Searching crystals that contain indium for a chosen minimum direct gap

We have 11 crystals that contain indium and want one with a minimum direct gap of 1.647 eV, within 0.080 eV. The minimum direct gap is calculated for one candidate at a time, with LAK using VASP 6.6.1. These calculations start from structures that had been relaxed with PBE, not with the method used for the values themselves. The following table lists the candidates together with their mean atomic mass, which is already known.

| candidate | structure | mean atomic mass (u) |
|---|---|---|
| GaInSbAs | P3m1 | 95.3 |
| LiInTeSe | P3m1 | 82.1 |
| GaInSnO5 | P2/m | 47.9 |
| In3Sb2P | I-4m2 | 103.2 |
| AlGaIn2P4 | Fmm2 | 56.3 |
| In5As4P | Cm | 90.5 |
| MgZnIn4O8 | F-43m | 48.4 |
| InAlN2 | Pmn2_1 | 42.5 |
| YIn3N4 | Pm-3m | 61.2 |
| GaIn4As3P2 | R3m | 81.6 |
| ScInN2 | R-3m | 46.9 |

Since earlier results for crystals that contain indium show that a higher mean atomic mass mostly goes with a smaller minimum direct gap, we can use the mean atomic mass to guide the choice.

First we calculate LiInTeSe and obtain 1.369 eV.

That is too low, so the next candidate should have a lower mean atomic mass: YIn3N4, at 61.2 u. It gives 0.416 eV.

YIn3N4 does not behave as the rule of thumb predicts, since its result moved away from the target. So other factors besides the mean atomic mass play a part, and the search continues. As the value falls short of the target, a crystal with a lower mean atomic mass is chosen next. This is InAlN2, at 42.5 u, and the result is 1.691 eV.

That is close enough to 1.647 eV, and the search ends with this crystal.